In2SbP (R3m): finding the share of In replaced by Ga that gives the wanted lattice parameter a

Here we look for a share of In replaced by Ga that brings the lattice parameter a of In2SbP (R3m) to 7.356 Å. The tolerance is 0.030 Å. The runs use PBEsol in VASP 6.6.1. Pick from 0, 37.5, 50, 75 and 100 %. Those are the only settings we can run.

At 100 %, the first run gives 7.075 Å. Since the first setting was at the end of the list and gave a value that is too low, the remaining settings all lie on one side. We take 50 %. The result is 7.350 Å. That falls within the tolerance. We are done after two runs.